Our goal here: a strain normal to the plane of -1.800 % for Ta2Nb2AsP3 (Cm), within 0.200 %, by choosing the right biaxial strain in the (010) plane. All runs are done with PET-MAD-S 1.6 in UPET 0.3.1. Runs can only be done at the following settings: -2.4, -1.2, +1.2 and +2.4 %.

The first run, at -2.4 %, gives 1.811 %.

The result so far is too high. Since a crystal that is stretched in a plane usually gets thinner across it, the next run uses -1.2 %, which gives 0.904 %.

A straight line through the last two runs reaches the target at about +2.4 %. The nearest setting available is +2.4 %, which gives -1.760 %.

That falls within the tolerance, so the search is finished.